For Nb2N (P-31m), we search for the share of N replaced by C that gives a mean nearest-neighbour distance of 2.1422 Å within 0.0010 Å. The runs use PBEsol in GPAW. Calculations are available only at 0, 33.3, 66.7 and 100 %.

We start at 66.7 %. This gives 2.1532 Å. This is too high. One run does not show which way to go. A second run at 0 % gives 2.1420 Å. The target is reached within the tolerance. In total, two runs were made. Interpolated, the setting for exactly 2.1422 Å is about 1.2 %.